**Screening crystals of three elements for a wanted formation energy**

For a set of 13 crystals of three elements, the task is to find one with a formation energy of -1.12 eV/atom, within 0.10 eV/atom. Candidates are calculated one by one with PBE in Quantum ESPRESSO 7.5. For every candidate, the mean atomic mass is known beforehand, as shown below.

| candidate | mean atomic mass (u) |
|---|---|
| Co2NiIr (Pmm2) | 92.19 |
| Fe2Ni3Pt3 (C2/m) | 109.13 |
| Co4Si3Ge (Pm) | 49.08 |
| Sc2SO2 (I4/mmm) | 30.79 |
| Co3Ni4Cu (P4mm) | 59.39 |
| TaBiS4 (Cmmm) | 86.36 |
| CoCuSn2 (Pnnm) | 89.97 |
| ZrNb2N3 (P-3m1) | 53.18 |
| TaWN2 (P-3m1) | 98.20 |
| HfNb2O6 (C222) | 51.14 |
| Li4HCl3 (Pm-3m) | 16.89 |
| GaSb3As4 (R3m) | 91.84 |
| Co3NiCu2 (C2/m) | 60.43 |

Among crystals of three elements, a higher mean atomic mass has mostly come with a higher formation energy in earlier results. The search used this to decide which candidate to try. The first calculation, for Co3NiCu2, gives 0.13 eV/atom. The value lies above the target. The next candidate, Sc2SO2, has a lower mean atomic mass of 30.79 u and gives -2.88 eV/atom. A straight line through the last two results suggests a mean atomic mass near 48.12 u. Of those remaining, Co4Si3Ge (49.08 u) is closest, and it gives -0.40 eV/atom. The closest result in this search was -0.40 eV/atom for Co4Si3Ge. Based on the rule used and on all results so far, the wanted crystal needs a mean atomic mass between 30.79 u and 49.08 u, and none of the remaining candidates has one. The search therefore ends without finding it.